Finding the strain along [001] under uniaxial stress that gives MgSn3O4 (Cm) a chosen density

The task is to find the strain along [001] under uniaxial stress at which MgSn3O4 (Cm) has a density of 5.78 g/cm³. A deviation of 0.01 g/cm³ is allowed. Each run uses PBE+D3(BJ) in VASP 6.6.1. The calculations can be done only at -1.2, 0, +1.2 and +2.4 %.

A first run at 0 % gives 5.84 g/cm³. The last result was too high. The next step follows from the fact that stretching a crystal usually lowers its density. We therefore try +1.2 %. The run gives 5.78 g/cm³. The value lies within the tolerance. We stop after two runs.